Using PET-OMAD-S in UPET 0.3.1, I calculate the longitudinal speed of sound of 16 crystals of space group R32 one at a time until one gives 5.16 km/s within 0.10 km/s. From earlier calculations, I already have the mean nearest-neighbour distance for every candidate:

```json
[
  {"candidate": "TaNb2N3", "mean nearest-neighbour distance (Å)": 2.2118},
  {"candidate": "GaInS3", "mean nearest-neighbour distance (Å)": 2.4772},
  {"candidate": "Ni3Se2", "mean nearest-neighbour distance (Å)": 2.3381},
  {"candidate": "TaV2N3", "mean nearest-neighbour distance (Å)": 2.0814},
  {"candidate": "Zr5Be", "mean nearest-neighbour distance (Å)": 2.9324},
  {"candidate": "Ta2NbN3", "mean nearest-neighbour distance (Å)": 2.2109},
  {"candidate": "TaW2N3", "mean nearest-neighbour distance (Å)": 2.1898},
  {"candidate": "Mo3PC2", "mean nearest-neighbour distance (Å)": 2.2422},
  {"candidate": "Mo3P2C", "mean nearest-neighbour distance (Å)": 2.3383},
  {"candidate": "Nb3Al2W3", "mean nearest-neighbour distance (Å)": 2.5921},
  {"candidate": "Al2W3Mo3", "mean nearest-neighbour distance (Å)": 2.5399},
  {"candidate": "Ni3S2", "mean nearest-neighbour distance (Å)": 2.2178},
  {"candidate": "Ta3Nb3Al2", "mean nearest-neighbour distance (Å)": 2.6492},
  {"candidate": "AlInS3", "mean nearest-neighbour distance (Å)": 2.4489},
  {"candidate": "Sc5AlN6", "mean nearest-neighbour distance (Å)": 2.0564},
  {"candidate": "Ta3Al2W3", "mean nearest-neighbour distance (Å)": 2.5947}
]
```

Among crystals of space group R32, those with a larger mean nearest-neighbour distance have mostly shown a lower longitudinal speed of sound in earlier results. I relied on this when selecting candidates. The first candidate is TaNb2N3, with a longitudinal speed of sound of 7.26 km/s. Since the value is above the target, I choose Nb3Al2W3, whose mean nearest-neighbour distance is larger at 2.5921 Å. Its result is 5.18 km/s. So this crystal is the one I was looking for, found after two runs.